The target is an effective hole mass of 3.2 mₑ within 0.1 mₑ. Candidates are 14 crystals of three elements, calculated successively with r2SCAN+rVV10 in VASP. The calculations use structures previously relaxed with r2SCAN+D3(BJ).

Previously calculated band gaps of the candidates are given below.

| candidate | structure | band gap (eV) |
|---|---|---|
| Al2Ge4O11 | P-1 | 2.937 |
| W2SeS3 | Pm | 1.125 |
| Ga7InSe8 | P3m1 | 1.226 |
| Al2GaTe3 | C2/m | 1.630 |
| GaInSe2 | P-3m1 | 0.910 |
| Ga4Se3S | Cm | 1.517 |
| C8NCl4 | P-1 | 1.240 |
| Ge3As2P | C2/m | 0.647 |
| Mo2Se3S | P-3m1 | 0.654 |
| Al4Se3S | Cm | 1.532 |
| In2SeS | Pnma | 1.058 |
| Be2Br3Cl | Cm | 6.059 |
| WMoS4 | Pmmn | 1.004 |
| SiGeS4 | Pbcm | 2.454 |

The choice is guided by earlier results for crystals of three elements: those with a larger band gap mostly have a larger effective hole mass.

The calculation begins with Mo2Se3S and yields 1.0 mₑ.

The result falls short of the target. Next is SiGeS4, with a larger band gap of 2.454 eV, which yields 1.6 mₑ.

To raise the result, the next candidate has a larger band gap: Al2Ge4O11 at 2.937 eV, yielding 3.2 mₑ.

This crystal meets the target of 3.2 mₑ, ending the search after three runs.